# Locating a crystal of specified formation energy among crystals of four elements

Candidates are drawn from 9 crystals of four elements, and for each in turn the formation energy is calculated with MACE-MPA-0 in MACE 0.3.16. The aim is a value of −1.122 eV/atom, within 0.100 eV/atom. Values of the mean nearest-neighbour distance from earlier calculations are given for each candidate in the table below.

| candidate | structure | mean nearest-neighbour distance (Å) |
|---|---|---|
| GaIn2Sb2As | P3m1 | 2.696 |
| La2ScTiO6 | I4/m | 2.113 |
| K3TaNb2O9 | Cm | 2.097 |
| Hf2TiTaSi4 | Pmmm | 2.626 |
| Ba6GeTeN2 | P-6m2 | 2.911 |
| BaSrTi2O6 | P4/mmm | 2.145 |
| YSc2Ga2N5 | R-3m | 2.223 |
| CaMgZnO3 | P3m1 | 2.032 |
| Eu3Zn6As4P2 | C2/m | 2.598 |

Within crystals of four elements, earlier work shows that a higher formation energy is mostly found together with a larger mean nearest-neighbour distance, and candidates are chosen accordingly.

1. K3TaNb2O9 is taken first. Its formation energy is −2.673 eV/atom.
2. The value lies below the target, so Eu3Zn6As4P2, whose mean nearest-neighbour distance of 2.598 Å is larger, is calculated next, giving −0.713 eV/atom.
3. The value lies above the target, so YSc2Ga2N5, whose mean nearest-neighbour distance of 2.223 Å is smaller, is calculated next, giving −1.094 eV/atom.

The result falls within the tolerance of the target, so this is the crystal being sought.